Which of these 10 films with (11-20) faces has an ionisation energy of 5.242 eV, within 0.060 eV? We'll check them one by one, using PBEsol in VASP 6.6.1.

Each candidate has a known band gap from earlier calculations. They are listed below.

| candidate | crystal structure | film | band gap (eV) |
|---|---|---|---|
| Al2SbP(11-20) | R3m | 10.3 Å | 0.336 |
| MgZnCdP2(11-20) | – | 8 Å, Cd at the surface | 0.334 |
| SrZn2SbAs(11-20) | P3m1 | 4.3 Å | 1.409 |
| Ga4C3(11-20) | R-3m | 8.4 Å | 0.385 |
| KBrF6(11-20) | R-3 | 3.8 Å | 3.825 |
| Hg5Se2S3(11-20) | R3m | 8.5 Å | 0.775 |
| Zn2CdSe2S(11-20) | P3m1 | 4.0 Å | 2.285 |
| Al3In2AsP4(11-20) | R3m | 8.0 Å | 1.297 |
| Al2GaP2N(11-20) | P3m1 | 3.6 Å | 1.818 |
| InBSb2(11-20) | P3m1 | 4.0 Å | 0.638 |

We look at earlier results for films with (11-20) faces. Those with a larger band gap mostly show a higher ionisation energy. So we choose with that in mind.

We start with SrZn2SbAs(11-20). Its ionisation energy comes out at 4.260 eV.

That's below the target. We go for a larger band gap: Zn2CdSe2S(11-20), with 2.285 eV. Result: 5.853 eV.

Draw a straight line through the last two results. Target at a band gap of about 1.949 eV. So we take Al2GaP2N(11-20), whose band gap is 1.818 eV. That gives 5.670 eV.

Here is where the search stands after three runs. Going by the results and the rule that guided us, the crystal we want should have a band gap between 1.409 eV and 1.818 eV. No candidate left to try sits in that window. The closest result was for Al2GaP2N(11-20), with 5.670 eV.